**Identifying crystals of space group P2 with a target effective hole mass**

Using the unnamed code at the PBEsol level, we calculate the effective hole mass of 9 crystals of space group P2 one at a time until a value of 2.13 mₑ, within 0.10 mₑ, is found. For each candidate, the minimum direct gap is already available from earlier calculations and is reported below.

\begin{tabular}{lr}
\hline
candidate & minimum direct gap (eV) \\
\hline
Zn6TeSe3S2 & 0.482 \\
MgTiTa2O8 & 2.848 \\
MgZrTa2O8 & 3.871 \\
TaNbBi2O8 & 2.388 \\
Zn2TeSe & 0.433 \\
SiCO4 & 6.482 \\
ZrTi3O8 & 2.792 \\
SnSiO4 & 2.202 \\
TaNbIn2O8 & 3.547 \\
\hline
\end{tabular}

Earlier results for crystals of space group P2 indicate that those with a larger minimum direct gap mostly also have a larger effective hole mass, and this trend guides the choice of candidates.

1. The search starts with Zn6TeSe3S2, yielding 0.36 mₑ.
2. As this falls short of the target, a crystal with a larger minimum direct gap is chosen next: TaNbBi2O8, with 2.388 eV, which gives 0.88 mₑ.
3. The result is below the target, so MgZrTa2O8, with a larger minimum direct gap of 3.871 eV, is calculated next and gives 2.15 mₑ.

This crystal therefore meets the criterion of 2.13 mₑ, and the search concludes after three runs.